# Worked exercise: finding the strain along [001] under uniaxial stress that gives Zr2TiNbSi4 (Pmmm) a chosen mean nearest-neighbour distance

The task is to find the strain along [001] under uniaxial stress that brings the mean nearest-neighbour distance of Zr2TiNbSi4 (Pmmm) to 2.646 Å, within 0.001 Å. Each run is a calculation with PBE in VASP. Runs are possible only at the settings -1, -0.5, 0, +0.5 and +1 %.

The first run is at 0 %. It gives 2.641 Å. The value falls short of the target. We do not yet know the direction of change, so a second run is made at +1 %. The result is 2.636 Å.

A straight line through the last two runs reaches the target at about −1.00 %. The nearest available setting is −1 %. It gives 2.646 Å. The tolerance is met. The search took three runs.